### ZrWO5 (Pm): reaching a set density by adjusting biaxial strain in the (001) plane

My target is a density of 6.298 g/cm³ for ZrWO5 (Pm), with a tolerance of 0.020 g/cm³. I vary the biaxial strain in the (001) plane and calculate each setting with PET-MAD-S 1.6 in UPET 0.3.1. My runs are restricted to -1, 0, +1 and +2 %.

I started at 0 %, which gives 6.212 g/cm³. The value so far was too low. Since stretching a crystal usually lowers its density, I moved to −1 %, on the side this points to, and obtained 6.307 g/cm³. With that, the target of 6.298 g/cm³ is met within the tolerance, after two runs in total. An interpolation between the runs places the setting for exactly 6.298 g/cm³ near −0.91 %.